Problem: which of 12 crystals that contain tantalum has a formation energy of −1.1546 eV/atom, within 0.0800 eV/atom? I calculate the formation energy with PBE in Quantum ESPRESSO, one candidate at a time.

Below is the mean atomic mass of every candidate, known before the search.

| candidate | structure | mean atomic mass (u) |
|---|---|---|
| TaNb2Co8Mo | P-4m2 | 77.85 |
| Ta3WO8 | Pmmm | 71.22 |
| KTaO3 | R3m | 53.61 |
| TaNbN | P4/nmm | 95.95 |
| Ta2AsP | Imm2 | 116.95 |
| Zr3TaC4 | R-3m | 62.83 |
| MgTaO3 | cubic perovskite | 50.65 |
| Ta2Nb3N5 | Cm | 71.07 |
| TaNb2P2C | Cm | 73.45 |
| TiTa4NbC6 | Cm | 78.05 |
| TaN | P-62m | 97.48 |
| TaCuAg2Te2S2 | Cmm2 | 97.44 |

Among crystals that contain tantalum, a higher mean atomic mass has mostly gone with a higher formation energy in earlier results, and this guides my choice. The first candidate is KTaO3. Its formation energy is −2.6632 eV/atom. The result is below the target. Next I try TaCuAg2Te2S2, whose mean atomic mass is higher (97.44 u), and obtain −0.4037 eV/atom. The straight line through the last two results crosses the target at a mean atomic mass of about 82.87 u. I therefore calculate TiTa4NbC6 (78.05 u), which gives −0.7175 eV/atom. To bring the value down I need a lower mean atomic mass, so I calculate Ta2Nb3N5 (71.07 u) and find −1.1650 eV/atom. The result is within the tolerance, so this is the crystal I wanted.